We search for the biaxial strain in the (001) plane that brings the mean nearest-neighbour distance of CdGeAs2 (I-42d) to 2.4929 Å within 0.0007 Å, using r2SCAN in VASP. The setup permits calculations at -0.75, 0, +0.75 and +1.5 % and at no other settings.

Starting at 0 %, the result is 2.4975 Å.

The current result is too high, and stretching a crystal usually moves its atoms apart. The search therefore tries −0.75 % next and obtains 2.4928 Å. This is close enough to 2.4929 Å to meet the tolerance, so no further runs follow.